The target is a mean nearest-neighbour distance of 2.699 Å for PtTe2 (CdI2 type), with a tolerance of 0.002 Å. The pressure is varied, and each setting is calculated with PBE+D3(BJ) in VASP. Only the values 0, 1.5, 3 and 4.5 GPa can be sampled in the calculations.

The search begins at 0 GPa, which gives 2.705 Å.
The last value was too high. It is known that pressure usually brings the atoms closer together. This points to 1.5 GPa as the next setting. The run gave 2.696 Å.
We found no setting that fits. 0 GPa and 1.5 GPa are neighbouring settings, and their results bracket the target of 2.699 Å. Both fall outside the tolerance. 1.5 GPa gives the closest value, 2.696 Å. A straight line between the two results meets the target at about 1.0 GPa.